Finding the pressure that gives RbF (rock salt) a chosen density

Our target is a density of 4.28 g/cm³ for RbF (rock salt), within 0.02 g/cm³. We vary the pressure and calculate each setting with PBEsol in VASP 6.6.1. The answer has to come from a fixed set of settings, because runs are possible only at 0, 1, 2 and 3 GPa.

Our first setting is 1 GPa. It gives 4.06 g/cm³. So far the result is too low. We know that pressure raises the density. This points us to 2 GPa, and the run there gives 4.17 g/cm³. We fit a straight line to the last two runs and read off about 3.0 GPa. The run at 3 GPa, nearest to that, gives 4.27 g/cm³. The result matches 4.28 g/cm³ within the tolerance, which ends the search.

All runs from the steps above appear below, listed in the order we made them.

| pressure (GPa) | density (g/cm³) |
|---|---|
| 1 | 4.06 |
| 2 | 4.17 |
| 3 | 4.27 |